A worked example: the band gap of Al2TeSe (R3m) as a function of the number of layers

In this example, the question is at which number of layers the band gap of Al2TeSe (R3m) reaches 1.152 eV, within 0.020 eV. To answer it, we run calculations with LDA+SOC in GPAW. As a preparation step, all crystal structures were relaxed with PBE+D3(BJ). For this question, the allowed settings are 1, 2, 3 and 4 layers. A run at any other setting is not possible.

Our first try is at 4 layers, and it gives 0.714 eV. With the first run at the end of the range and its value too low, the settings on one side are all that is left. The run with 3 layers gives 0.820 eV. We are moving the right way but have not arrived. A run further on, at 1 layer, gives 1.157 eV. That is within the tolerance of the target, so the search is finished.